# Which of the crystals of space group P3m1 has the wanted elastic constant C33

Among 13 crystals of space group P3m1, which one has an elastic constant C33 of 303.3 GPa, within 5.0 GPa? Calculations with EAM in LAMMPS check one candidate at a time. Each candidate has a known volume per atom from earlier calculations. See the table.

```
candidate,volume per atom (Å³)
FeCo4Ni,11.16
Fe2CoNi,11.34
Co5Ni2Cu,11.18
CoNi3Cu8Ag4,13.32
AlCo2Cu,12.35
Co2Ni2CuPd,11.96
Ti2AlCu,16.33
FeNiPt2,12.92
CoCu3Pt2,12.44
Fe2Co5Pd3,12.50
FeCoPt,12.30
Ti3Ta2,17.76
Ti2Cu3Ag,15.14
```

Earlier results for crystals of space group P3m1 help here. In these, the elastic constant C33 is mostly lower when the volume per atom is larger.

CoCu3Pt2 is calculated first. Its elastic constant C33 is 233.9 GPa.

The value is too low. A smaller volume per atom should help, so we try Co5Ni2Cu (11.18 Å³). It gives 304.9 GPa.

This is the crystal we were looking for.